We calculate the band gap of 9 crystals of three elements one after another, with G0W0@PBEsol in VASP, until one lands within 0.2 eV of 1.2 eV. The geometries are those relaxed beforehand with r2SCAN. Already known for each candidate is the mean atomic mass, listed here:

```
candidate         structure  mean atomic mass (u)
ScAlO3     cubic perovskite                  24.0
CaZrO3     cubic perovskite                  35.9
GaAlAs2                 R3m                  61.6
In4AsP3                  Pm                  78.4
Na3YF6                Fm-3m                  27.2
NbMoN2                P-6m2                  54.2
TaIrSi         half-Heusler                 133.8
Ag3AsS4               I-42m                  65.8
Mg3CdO4               P-4m2                  31.2
```

The choice follows a trend seen in earlier results for crystals of three elements. Those with a higher mean atomic mass mostly have a smaller band gap.

1. The search begins with GaAlAs2, whose band gap is 1.7 eV.
2. That is too high, so the next candidate has a higher mean atomic mass: Ag3AsS4, at 65.8 u. It gives 1.2 eV.

The value falls within the tolerance, which makes this the crystal the search looks for.